Adjusting biaxial strain in the (001) plane to reach a target volume per atom in MgAl3B8 (Pmmm)

Target for this search: a volume per atom of 8.78 Å³ for MgAl3B8 (Pmmm), within 0.03 Å³, set by choosing the biaxial strain in the (001) plane. The runs are done with PBEsol in the unnamed code. For now, the runs are limited to the settings 0, +1.2, +2.4 and +3.6 %.

The search begins at 0 %, which gives 8.59 Å³. The value so far is too low. Because stretching a crystal usually gives it more volume, the next run uses +1.2 %, which gives 8.79 Å³. Being within the tolerance, this result concludes the search. Exactly 8.78 Å³ would correspond to about +1.14 %, interpolated between the runs.